The question is which of 11 crystals that contain germanium reaches a maximum zone-centre phonon frequency without LO shift of 393 cm⁻¹ to within 10 cm⁻¹. Candidates are calculated one after another with PET-MAD-S 1.6 in UPET 0.3.1.

The table below lists the mean nearest-neighbour distance of each candidate, taken from earlier calculations.

| candidate | mean nearest-neighbour distance (Å) |
|---|---|
| Si14GeSn (P-42m) | 2.38 |
| Si5GeP8 (Cc) | 2.24 |
| PdPt7Si7Ge (Pm) | 2.44 |
| SiGe2Pb (P-4m2) | 2.52 |
| MoGe2 (I4/mmm) | 2.67 |
| TaGe (zinc blende) | 2.52 |
| ZrTaGe2 (Pmmm) | 2.70 |
| MoGeS4 (Imma) | 2.41 |
| CdGeB4 (Pmmm) | 2.06 |
| Si5GeP8 (Pm) | 2.24 |
| Si9Ge5 (Cm) | 2.37 |

The choice is guided by earlier results for crystals that contain germanium: in most of them, a larger mean nearest-neighbour distance is accompanied by a lower maximum zone-centre phonon frequency without LO shift.

The calculation of ZrTaGe2, as first candidate, yields 295 cm⁻¹.

Too low. Moving to a smaller mean nearest-neighbour distance, the search takes SiGe2Pb, whose mean nearest-neighbour distance is 2.52 Å, and obtains 355 cm⁻¹.

Linear estimate from the last two results: a mean nearest-neighbour distance of about 2.41 Å. The closest candidate left is MoGeS4, at 2.41 Å, which gives 395 cm⁻¹.

This crystal is therefore the one sought, and no further candidates are examined.